At which biaxial strain in the (001) plane does the Fermi velocity of NaInO (P4/mmm) come to 5.418 ×10⁵ m/s, within 0.010 ×10⁵ m/s? This is determined below with PBE in SIESTA. The settings considered here are restricted to -1.5, -0.75, 0, +0.75 and +1.5 %.

An initial run is made at 0 % and results in 5.311 ×10⁵ m/s. This value is too low, and a single run does not show in which direction to proceed, so a second run is made at +0.75 %. It gives 5.267 ×10⁵ m/s. A linear estimate from the last two runs places the target near −1.82 %. The closest setting available is −1.5 %, and it yields 5.414 ×10⁵ m/s. The target is thus reached within the tolerance, and the search was completed after three runs.